You wanted to know at which biaxial strain in the (100) plane TiNbVN3 (Imm2) has a mean nearest-neighbour distance of 2.0727 Å, to within 0.0010 Å. I ran LDA in VASP at several settings to find out. Only 0, +1.5, +3 and +4.5 % are available as settings for these runs.

At 0 %, the first result was 2.0639 Å. With the current value too low, and given that stretching a crystal usually moves its atoms apart, the sensible next step was +3 %. It produced 2.0780 Å. The last two runs, joined by a straight line, point to roughly +1.9 %. I used +1.5 %, the closest available, and it gave 2.0720 Å. This lands close enough to the target of 2.0727 Å, and the search ended after three runs.